I looked for a minimum direct gap of 1.404 eV, within 0.090 eV, among 13 crystals of space group P3m1 that contain selenium. Each candidate was calculated in turn, using HSE06 in VASP. The structures were relaxed with r2SCAN before these calculations. Each candidate's mean atomic mass was already available:

\begin{tabular}{lr}
\hline
candidate & mean atomic mass (u) \\
\hline
CdHgSeS & 106.01 \\
BeCdHgSe3 & 93.15 \\
Zn6Te3Se2S & 80.42 \\
Cd3Hg3Te5Se & 138.00 \\
Cd3HgTe2Se2 & 118.87 \\
MgZn2Se2S & 57.51 \\
Zn3HgSe2S2 & 77.35 \\
Zn2BeTeSe2 & 70.89 \\
Zn4SeS3 & 54.58 \\
Zn6SeS5 & 52.63 \\
MgCd3Te2Se2 & 96.83 \\
SnPb5TeSe5 & 139.76 \\
MgCd5Te4Se2 & 104.56 \\
\hline
\end{tabular}

The choice follows a trend seen for crystals of space group P3m1 that contain selenium: where the mean atomic mass is higher, the minimum direct gap is mostly smaller. I started with MgCd5Te4Se2, which gave 1.287 eV. That is too low, so I picked a crystal with a lower mean atomic mass: MgCd3Te2Se2, at 96.83 u. It gave 1.361 eV. This one fits, so I stopped here.